The question for Sb2Te2Se (R-3m) is at which biaxial strain in the (0001) plane its volume per atom reaches 31.211 Å³, within 0.040 Å³. We are answering it with vdW-DF-C09 calculations in SIESTA. Runs are only possible at -1.6, -0.8, 0, +0.8 and +1.6 %.

Starting from 0 %, we get 30.921 Å³. So far the result is too low. Since stretching a crystal usually gives it more volume, we moved to +0.8 % next, and that gave 31.037 Å³. A linear estimate from the last two runs points to about +2.00 %. The nearest available setting is +1.6 %, and it gives 31.198 Å³. That result falls inside the tolerance, which completes the search.